# Picking one of the crystals that contain sulfur by its effective hole mass

Out of 10 crystals that contain sulfur, I wanted one whose effective hole mass came to 0.956 mₑ within 0.030 mₑ. I ran PBEsol calculations in VASP 6.6.1, one candidate after another.

Values of band gap for all candidates were available from earlier calculations, as follows:

```
candidate,structure,band gap (eV)
Cd8Te6SeS,F-43m,0.5
ZnCd4Se2S3,R3m,0.5
ZnHgPbS3,P3m1,0.7
Rb2LiVS4,Fddd,1.5
PtS,P4_2/mmc,0.5
ScAl2InS6,R3,1.9
CdPb3Se3S,R3m,0.3
Na6AsPS8,P-4,1.6
Al4CdAs4S,R3m,1.4
ZnCd2HgS4,Amm2,0.6
```

For crystals that contain sulfur, a larger band gap had mostly gone with a larger effective hole mass in earlier results. I chose candidates with that in mind.

1. First I calculated CdPb3Se3S. Its effective hole mass was 0.200 mₑ.
2. The result fell short, so the next pick was Al4CdAs4S, which has a larger band gap (1.4 eV). That gave 0.276 mₑ.
3. That was too low, so I took a crystal with a larger band gap next: ScAl2InS6, with a band gap of 1.9 eV. It gave 1.002 mₑ.
4. That was too high, so I took a crystal with a smaller band gap next: Na6AsPS8, with a band gap of 1.6 eV. It gave 0.974 mₑ.

That was within the tolerance of the target, so this crystal was the one I was looking for.